The question addressed was at which strain along [0001] under uniaxial stress the transverse strain of ZrHfNi2Sn2 (R3m) attains 0.262 %, within 0.050 %. It was answered by LDA calculations performed with VASP 6.6.1. No runs can be carried out except at -2, -1, +1 and +2 %.

Initially, +2 % was used, and -0.531 % was obtained. So far the result is too low. It is known that a crystal that is stretched in one direction usually shrinks across it. Accordingly, -1 % is chosen as the next setting, and 0.278 % is obtained. The tolerance is met, and the search is concluded with two runs in total.